The question is which share of Cs replaced by K brings the Poisson's ratio of CsCl (CsCl type) to 0.265, within 0.001. Calculations with LDA in VASP answer it. The available settings are limited to 0, 25, 50, 75 and 100 %.

The first run, at 100 %, gives 0.269. Run one sat at the edge of the available settings and came out too high. With one side left to search, 75 % is next. Result: 0.265. This meets the target of 0.265 within tolerance, so no further runs are needed.